Which of these 9 crystals that contain molybdenum has a Debye temperature of 147 K, within 10 K? I calculated the Debye temperature one candidate at a time with PET-OMat-S in UPET.

From earlier calculations, the volume per atom of each candidate is already known:

```json
[
  {"candidate": "InFeMo (I4mm)", "volume per atom (Å³)": 15.99},
  {"candidate": "TaMoN2 (Pmm2)", "volume per atom (Å³)": 10.56},
  {"candidate": "Cr2Mo2CN3 (P3m1)", "volume per atom (Å³)": 9.26},
  {"candidate": "TaW2Mo (Cmm2)", "volume per atom (Å³)": 16.52},
  {"candidate": "HfMoCN (R3m)", "volume per atom (Å³)": 11.17},
  {"candidate": "Ga12Mo (Im-3)", "volume per atom (Å³)": 17.64},
  {"candidate": "MoSiGe (P4/nmm)", "volume per atom (Å³)": 14.49},
  {"candidate": "TiCo4Mo (F-43m)", "volume per atom (Å³)": 12.06},
  {"candidate": "Cr3Mo3Ge2 (R32)", "volume per atom (Å³)": 13.67}
]
```

Past results on crystals that contain molybdenum point one way. A larger volume per atom usually comes with a lower Debye temperature, and that helps decide what to try. Starting with Cr3Mo3Ge2, the calculated Debye temperature is 478 K. Too high. Going to a larger volume per atom, I picked Ga12Mo (17.64 Å³), which gives 146 K. So Ga12Mo it is, with 146 K, close enough to 147 K. That took two runs.